# Finding the share of Ba replaced by Sr that gives Ba2NaLiH6 (Fm-3m) a chosen lattice parameter c

At which share of Ba replaced by Sr does the lattice parameter c of Ba2NaLiH6 (Fm-3m) reach 7.920 Å, to within 0.020 Å? We answer this with PBE calculations in VASP. We can run the calculations at 0, 25, 50, 75 and 100 %, and at no other settings.

At 25 %, the first result is 8.181 Å. The result lies too high. A single run shows no direction, so we add one at 50 %, giving 8.098 Å.

The last step went the right way but not far enough, so we go further, to 100 %. It gives 7.911 Å. That is within the tolerance, which ends the search after three runs.